Which pressure gives the wanted lattice parameter c for CuBiF4 (R-3m)

To find the pressure that gives CuBiF4 (R-3m) a lattice parameter c of 16.9495 Å (within 0.0700 Å), I ran UPET with PET-OMat-S at several settings. The calculations can only be done at 0, 2.5, 5, 7.5 and 10 GPa, so those are the values to pick from.

The starting point was 5 GPa, which gave 17.5668 Å.

So far the value is too high. Since pressure usually shortens the lattice parameters, the next setting should be 10 GPa. It gives 16.9476 Å.

This lies within the tolerance of the target. The search took two runs.

Between the runs, an interpolation puts exactly 16.9495 Å near 9.98 GPa.